Calculations with PBEsol in the unnamed plane-wave code are used to find at which biaxial strain in the (001) plane the Drude plasma energy of Pt (fcc) comes to 9.088 eV, within 0.010 eV. Runs could be performed at -3, -1.5, 0, +1.5 and +3 % and at no other settings.

The search begins at 0 %, which gives 8.882 eV.

This is too low, and one run does not show which way to go, so a second run is made at -1.5 %. It gives 9.024 eV.

Continuing in the same direction to -3 % gives 9.092 eV, since the last step did not go far enough.

Since this is within the tolerance of the target value, the search was complete after three runs.